Ba2ScTaO6 (Pmm2): which strain along [100] under uniaxial stress gave the minimum direct gap we were after

We wanted to find the strain along [100] under uniaxial stress at which Ba2ScTaO6 (Pmm2) had a minimum direct gap of 1.77 eV, give or take 0.04 eV. For that we ran PBE in GPAW 26.7.0. Only the settings -3, -1.5, 0, +1.5 and +3 % are admissible for the calculations.

At +1.5 %, the starting point, the calculation gave 1.41 eV. Since the result was too low and one run said nothing about the direction, the next run went at 0 %. It came out at 1.50 eV. Joining the last two results with a straight line pointed to about -4.5 % for the target. The run at -3 %, the nearest available setting, gave 1.85 eV. With the target caught between the runs at -3 % and 0 %, the next step was -1.5 %, between them. The result was 1.63 eV. The target, 1.77 eV, fell between the results for -3 % and -1.5 %, two settings right next to each other. Neither result was close enough, so the search stopped there. The best we had was -3 %, at 1.85 eV. Interpolating linearly, we estimated that the target lay at about -2.5 %.